# Searching crystals that contain niobium for a crystal with the formation energy I need

Out of 13 crystals that contain niobium, which one has a formation energy of -1.1187 eV/atom within 0.0700 eV/atom? Candidates are calculated one at a time with RPA@r2SCAN in VASP to answer this. The geometries used here come from an earlier relaxation with r2SCAN.

Below are the candidates together with their mean atomic mass, which is known already.

```
candidate,structure,mean atomic mass (u)
ZrNb3N4,Pm-3m,53.2
NbRuSb,half-Heusler,105.2
NbMo,Cmmm,94.4
Nb2VCN2,Amm2,46.1
NbGaO2,R-3m,48.7
Nb3Pt4,I4/mmm,151.3
TaNb2WC2,P3m1,95.8
NbCr2,cubic Laves,65.6
NbAl5Pt2,I4/mmm,77.2
TaNbVN3,P-6,61.1
KNaNb2O6,R3m,34.4
NbC,WC type,52.5
NbPd,P4/nmm,99.7
```

Among crystals that contain niobium, earlier results indicate that a higher mean atomic mass usually goes with a higher formation energy. That trend is used to guide the search.

Nb3Pt4 was calculated first and gives a formation energy of -0.6473 eV/atom.

As the result lies above the target, the search continues with NbRuSb, where the mean atomic mass is lower at 105.2 u, and obtains -0.4917 eV/atom.

For NbRuSb the value went the wrong way despite the rule of thumb, which shows that the mean atomic mass alone does not decide the outcome. Even so, the search goes on. Being too high, this calls for a candidate with a mean atomic mass that is lower. NbAl5Pt2, at 77.2 u, gives -0.6611 eV/atom.

The result is too high, so a crystal whose mean atomic mass is lower comes next. That is TaNbVN3 (61.1 u), which gives -1.1058 eV/atom.

This is the one we were after, which ends the search after four runs.